Finding a crystal with a given minimum optical phonon frequency among crystals that contain copper

Among 14 crystals that contain copper, we looked for a minimum optical phonon frequency of 57 cm⁻¹, within 4 cm⁻¹. The minimum optical phonon frequency was computed with PBEsol in the unnamed code for one candidate at a time.

We list below the bulk modulus of each candidate. The values come from earlier calculations.

```
candidate,structure,bulk modulus (GPa)
CuAg2Sn,I-4m2,107
TiAlCu,Imma,135
CuBiPCl,Pmn2_1,46
NbCo2Cu,P4/mmm,221
NaY2CuS4,Cmcm,57
CuAgIrRu,P3m1,220
Ba2SrCaCu4Bi4,C2/m,46
ScCu2N2Cl,P-6m2,136
NbCu2Pt,P4/mmm,194
Cu2AuSn,Amm2,120
NbAlCuRh,P4mm,189
AlCu2Sn3,Fmm2,81
Al2CuAsTe2,I-4m2,62
Sr2NiCuP2,P-6m2,81
```

We guided the choice by a trend seen in earlier results for crystals that contain copper. Those with a higher bulk modulus mostly show a higher minimum optical phonon frequency.

1. We began with CuAg2Sn, which gives 90 cm⁻¹.
2. The result exceeds the target. NaY2CuS4, with its lower bulk modulus of 57 GPa, gives 33 cm⁻¹.
3. To raise the result, we chose AlCu2Sn3, whose bulk modulus is higher (81 GPa). This gives 71 cm⁻¹.
4. To lower the result, we chose Al2CuAsTe2, whose bulk modulus is lower (62 GPa). This gives 54 cm⁻¹.

The result is within the tolerance, so the search ends with this crystal after four runs.